### Biaxial strain in the (010) plane as a control on the mean nearest-neighbour distance of Si2Ge3Pb (C222)

Which biaxial strain in the (010) plane gives Si2Ge3Pb (C222) a mean nearest-neighbour distance of 2.441 Å, within 0.002 Å, is the question here, and calculations with PET-OMAD-S in UPET settle it. Only the settings -3, -1.5, 0, +1.5 and +3 % enter the calculations, so the answer must come from among them.

We begin at 0 % and obtain 2.464 Å. The value so far is too high. Since stretching a crystal usually moves its atoms apart, the search moves to -3 %, which gives 2.441 Å. The value now falls within the tolerance, which ends the search after two runs.